Among 8 crystals of space group R3m, is there one whose net spin moment per atom comes to 1.268 μB, within 0.040 μB? The net spin moment per atom of each candidate is worked out in turn, using PBEsol in GPAW. Earlier calculations already give the mean nearest-neighbour distance of each candidate, as the table below shows.

| candidate | mean nearest-neighbour distance (Å) |
|---|---|
| V2NiPtSi2 | 2.36 |
| CdCoS2 | 2.27 |
| Co2NF | 1.85 |
| Co3Sn2SeS | 2.30 |
| CdCoTe2 | 2.55 |
| MnCdTeSe | 2.62 |
| CdCoSe2 | 2.40 |
| MnZnTe2 | 2.64 |

For crystals of space group R3m, past results indicate that the mean nearest-neighbour distance and the net spin moment per atom tend to rise together. A larger mean nearest-neighbour distance therefore points to a larger net spin moment per atom, which informs the next choice. We start with Co3Sn2SeS, which gives 0.130 μB. That is too low, so the next candidate should have a larger mean nearest-neighbour distance: MnZnTe2, with 2.64 Å. It gives 1.244 μB. With that result, the search has found its crystal, after two runs.